We look among 10 point defects in crystals that contain hafnium for one with a maximum gap near the Fermi level of 1.37 eV, within 0.10 eV. The maximum gap near the Fermi level is calculated for one candidate at a time, with r2SCAN in GPAW 26.7.0.

Earlier calculations give the distance to the site's neighbours of each candidate:

```
candidate  crystal structure                                          defect  mean distance to neighbours (Å)
HfO2                  P2_1/c                       F-doped, cell of 24 atoms                           2.2926
HfGeO4                  Cmmm  25% F, −0.8% biaxial strain in the (010) plane                           2.0747
BaHf2PbO6               Pmm2                                         16.7% N                           2.2309
ZrHfS4                     –                                   25% Ta, sheet                           2.4718
HfGe3O8                 Cmmm                                         12.5% N                           1.9708
ZrHfGe2O8                I-4                      In-doped, cell of 24 atoms                           2.0312
Hf3N4                  I-43d                      Ge-doped, cell of 28 atoms                           2.5555
Hf3SeS5                    –                                    5% As, sheet                           2.6753
HfSiC2                   R3m                      Ta-doped, cell of 28 atoms                           2.0442
HfS2                   I-42d                                          25% Al                           2.2504
```

This trend holds for point defects in crystals that contain hafnium in earlier results: a larger distance to the site's neighbours mostly means a smaller maximum gap near the Fermi level. It guides the next choice. First, Ge-doped Hf3N4: the maximum gap near the Fermi level is 0.56 eV. Below the target, the search moves to a smaller distance to the site's neighbours and takes ZrHfS4 with 25% Ta (2.4718 Å). This gives 1.27 eV. This crystal is the one sought, and the search stops.